Calculations with MACE-MPA-0 in MACE are used to find the pressure at which Hf2SiC (R-3m) attains a lattice parameter a of 3.301 Å, to within 0.002 Å. Runs can be carried out at 0, 2, 4 and 8 GPa, and at no other setting.

At 0 GPa, the initial run gives 3.315 Å. Physical reasoning fixes the next step. The present value is too high, and pressure usually shortens the lattice parameters, so the search continues with 4 GPa, giving 3.290 Å. A straight line through the last two runs reaches the target at about 2.2 GPa. The nearest available setting is 2 GPa, which gives 3.302 Å. With the result inside the tolerance, the search is complete after three runs.